Which of these 16 crystals that contain germanium has a volume per atom of 20.90 Å³, within 0.70 Å³? I calculate the volume per atom one candidate at a time, with GFN1-xTB in tblite. Known mean atomic mass for all candidates:

```
candidate         mean atomic mass (u)
Si2Ge5Sn2Pb (C2)                 86.39
SiGe (P3m1)                      50.36
SiGe3C4 (Pm-3m)                  36.75
Si5GeN8 (R-3m)                   23.22
Si6Ge5C (Cm)                     45.31
Ge7Sn (Pmn2_1)                   78.39
Si5GeC2 (Cm)                     29.63
Si4Ge5Sn (Imm2)                  59.42
GeC (Pnnm)                       42.32
Si3Ge3Sn2 (Pm)                   67.45
Si4GeSn (C222_1)                 50.61
ZrSi4GeN8 (R3m)                  27.73
SiGe2 (P-6m2)                    57.78
Si6Ge3Sn2C (Cm)                  52.99
SiGe8Sn (Cm)                     72.78
Ge5Sn3 (P-43m)                   89.91
```

Earlier results for crystals that contain germanium show that those with a higher mean atomic mass mostly have a larger volume per atom. I use this to choose candidates.

I begin with Si3Ge3Sn2 and get a volume per atom of 25.08 Å³. That is above the target. Next is Si6Ge3Sn2C, with a lower mean atomic mass of 52.99 u. Result: 21.63 Å³. Linear estimate: the target lies near a mean atomic mass of 49.93 u. The closest remaining candidate is SiGe (50.36 u), which gives 23.09 Å³. The result for SiGe moved away from the target, against the rule of thumb. So the mean atomic mass is not all that counts. I continue. Since the value is too high, we try GeC, which has a lower mean atomic mass of 42.32 u. Result: 12.75 Å³. Too low a result was obtained, and the next candidate, Si6Ge5C, was picked for its higher mean atomic mass of 45.31 u. Its result is 20.68 Å³. This crystal meets the target. Done after five runs.